Which of 13 crystals that contain magnesium has a formation energy of -0.415 eV/atom, within 0.060 eV/atom? We calculate the formation energy for one candidate at a time, with HSE06 in VASP. For each candidate, earlier calculations provide the mean nearest-neighbour distance. The following table collects them.

```
candidate   structure  mean nearest-neighbour distance (Å)
MgZrTlIr        F-43m                                 2.87
MgGa2SiAs4       Aem2                                 2.41
CsMg4As2P      P4/mmm                                 2.78
MgHg2Te3         P3m1                                 2.82
MgZn3Se4        P-4m2                                 2.48
MgCd2Te3         P3m1                                 2.82
MgZn2O3         P-3m1                                 2.12
Mg4ZnCdO6       P-3m1                                 2.13
Mg3ZnSe2S2         Pm                                 2.43
MgZn2Te3         P3m1                                 2.68
MgS          wurtzite                                 2.45
MgZnS2         Pmc2_1                                 2.37
MgCdSe2           R3m                                 2.60
```

For crystals that contain magnesium, earlier results link mean nearest-neighbour distance and formation energy. Where the mean nearest-neighbour distance is larger, the formation energy is mostly higher too. This helps us pick candidates.

Our first choice is MgZn3Se4. The calculated formation energy is -0.999 eV/atom.

Too low. We need a larger mean nearest-neighbour distance, so we take CsMg4As2P (2.78 Å). It gives -0.773 eV/atom.

This is too low. So we pick a crystal with a larger mean nearest-neighbour distance: MgZrTlIr, with 2.87 Å. It gives -0.403 eV/atom.

It is within the tolerance, so the search ends with this crystal.